This section seeks the biaxial strain in the (001) plane that brings the mean nearest-neighbour distance of GaAs (zinc blende) to 2.4531 Å, within 0.0010 Å. The calculations are done with rSCAN in GPAW. Within this work, runs are possible at -1.5, -0.75, 0, +0.75 and +1.5 % and at no other settings.

First, +1.5 % is tried, giving 2.4737 Å. It is known that stretching a crystal usually moves its atoms apart. With the present value too high, the next run therefore uses +0.75 %, which yields 2.4667 Å. Linear estimation from the last two runs gives about -0.71 %. Of the available settings, -0.75 % lies nearest, and it yields 2.4530 Å. The tolerance is satisfied at this point, which concludes the search.